The candidates are 12 crystals of three elements, and the target is a mean nearest-neighbour distance of 3.1350 Å, within 0.0300 Å. Calculations with PBE in Quantum ESPRESSO 7.5 treat them one at a time.

The table gives the known mean atomic mass of every candidate.

```
candidate,mean atomic mass (u)
MnCdSe2 (P-3m1),81
PbBi2Te4 (I-4m2),162
Zn5Te3Se2 (R3m),87
Hf4SeS7 (R3m),85
Na5In3O4 (Cmmm),44
LuScO3 (C2/m),54
CsCuCl3 (cubic perovskite),61
NaPS3 (C2/m),30
ZrTiS4 (P2_12_12),45
Sr3Ni2O5 (Immm),46
Al2AsP (Pmc2_1),40
Al3GaO6 (R32),25
```

The choice is guided by earlier results for crystals of three elements: in these, a higher mean atomic mass mostly comes with a larger mean nearest-neighbour distance.

The first candidate is Hf4SeS7, with a mean nearest-neighbour distance of 2.5686 Å. Since the result falls short of the target, the next choice is PbBi2Te4, whose mean atomic mass of 162 u is higher. It yields 3.1428 Å. With this result the crystal sought is found, and no further candidates are examined.